This section concerns the biaxial strain in the (001) plane needed for the volume per atom of ZrHfCo4Si4 (C2/m) to reach 12.94 Å³, within a tolerance of 0.02 Å³. I ran PBEsol calculations in VASP 6.6.1 at successive settings. Calculations can be carried out only at the following settings: -2.4, -1.6, -0.8 and 0 %.

I began at -1.6 % and obtained 12.80 Å³. It is known that stretching a crystal usually gives it more volume. As my value so far was too low, I moved to 0 %, where the calculation gave 13.05 Å³. A straight line through the last two runs reaches the target at about -0.70 %. The nearest available setting is -0.8 %, which gave 12.93 Å³. This lies within the tolerance around the target of 12.94 Å³, so I ended the search after three runs.